Which of 14 crystals that contain barium has an elastic constant C11 of 241.80 GPa, within 8.00 GPa? To find out, I calculated the elastic constant C11 with PET-OMAD-S in UPET for one candidate after another. For reference, this table shows the volume per atom of each candidate from earlier calculations.

| candidate | structure | volume per atom (Å³) |
|---|---|---|
| BaHg2AsP | P4mm | 29.4 |
| BaPb2As2 | P-3m1 | 31.6 |
| Ba2Sb | I4/mmm | 41.2 |
| Ba2AsCl | R-3m | 35.4 |
| BaPd2P2 | I4/mmm | 18.4 |
| Ba2HfSe4 | I4/mmm | 30.2 |
| Ba2Hg | I4/mmm | 42.5 |
| BaAgTeF | P4/nmm | 24.0 |
| Ba2YBiO6 | Fm-3m | 15.7 |
| BaTaTe3 | P6_3/mmc | 30.6 |
| BaPb2 | CdI2 type | 36.5 |
| Ba2NbInO6 | P4/mmm | 14.3 |
| BaZnGaPt | R3m | 23.8 |
| Ba2CaMoO6 | I4/m | 14.5 |

In my earlier results for crystals that contain barium, those with a larger volume per atom mostly have a lower elastic constant C11. I used this to guide the choice, but only within crystals that contain barium.

First I calculated Ba2AsCl and got 51.60 GPa. That is too low, so I moved to a crystal with a smaller volume per atom: Ba2NbInO6, at 14.3 Å³. It gave 284.07 GPa. A straight line through the last two results puts the target at a volume per atom of about 18.1 Å³. Of the candidates left, BaPd2P2 comes nearest with 18.4 Å³, and it gave 147.68 GPa. Following a straight line through the last two results leads to a volume per atom of about 15.6 Å³. I ran Ba2YBiO6, the nearest remaining candidate at 15.7 Å³, and obtained 244.54 GPa. That matches the target of 241.80 GPa within the tolerance, which makes this crystal the one sought. The search took four runs.